Using CP2K 2026.2 with LDA, I determine which of 12 crystals that contain boron has an effective hole mass of 0.67 mₑ, to within 0.02 mₑ, by calculating one candidate after another. Earlier calculations give the following band gap for the candidates.

| candidate | structure | band gap (eV) |
|---|---|---|
| AlGa2BN4 | R3m | 2.9 |
| Al5BPN5 | P3m1 | 1.6 |
| BAs | zinc blende | 1.2 |
| BAsN2 | R3m | 1.2 |
| GaB3P2N2 | P-6m2 | 0.6 |
| GaAg2BSe3S | P1 | 1.0 |
| BSb | zinc blende | 0.8 |
| Y2GaBN4 | Pm | 1.7 |
| B2SbAs | R3m | 0.7 |
| InBN2 | P3m1 | 0.9 |
| InBN2 | Pmn2_1 | 1.2 |
| B3AsP2 | Cm | 1.0 |

I guide the choice by a trend seen in earlier results for crystals that contain boron: those with a larger band gap mostly have a larger effective hole mass.

1. The first candidate is BSb, which gives 0.22 mₑ.
2. The value is below the target. I move to Y2GaBN4, whose band gap is larger (1.7 eV), and obtain 0.66 mₑ.

This is the crystal sought. The search is complete.